This entry searches 12 crystals with the wurtzite structure for an elastic constant C44 of 27.88 GPa, within 5.00 GPa. Each candidate is calculated in turn with r2SCAN in GPAW 26.7.0. The table lists the mean nearest-neighbour distance of each candidate, taken from earlier calculations.

| candidate | mean nearest-neighbour distance (Å) |
|---|---|
| BP | 1.9596 |
| GaAs | 2.4563 |
| ZnS | 2.3285 |
| HgTe | 2.8483 |
| CdSe | 2.6519 |
| InP | 2.5524 |
| GeC | 1.9768 |
| AlP | 2.3715 |
| AlAs | 2.4587 |
| HgS | 2.5745 |
| MgSe | 2.5744 |
| SiC | 1.8859 |

Earlier data on crystals with the wurtzite structure link the mean nearest-neighbour distance to the elastic constant C44. A larger mean nearest-neighbour distance there mostly means a lower elastic constant C44. This directs the search.

The first run is for GaAs. Its elastic constant C44 is 38.03 GPa. This is too high. A crystal with a larger mean nearest-neighbour distance is next: InP, with 2.5524 Å. It gives 28.41 GPa. The search ends with this crystal, after two runs. Its result is within the tolerance.